**Solution: tuning the volume per atom of Zr2Nb3C2N3 (I4mm) through the biaxial strain in the (100) plane**

I want the biaxial strain in the (100) plane at which Zr2Nb3C2N3 (I4mm) has a volume per atom of 12.100 Å³, to within 0.040 Å³. To find it, I run PET-MAD-S 1.6 calculations in UPET 0.3.1. The settings available to me are -3, -1.5, 0, +1.5 and +3 %, and nothing in between.

The first run, at 0 %, gives 11.642 Å³.

With the value too low, I use the fact that stretching a crystal usually gives it more volume and pick +3 % next. This gives 12.077 Å³. The result lies within the tolerance, and I end the search.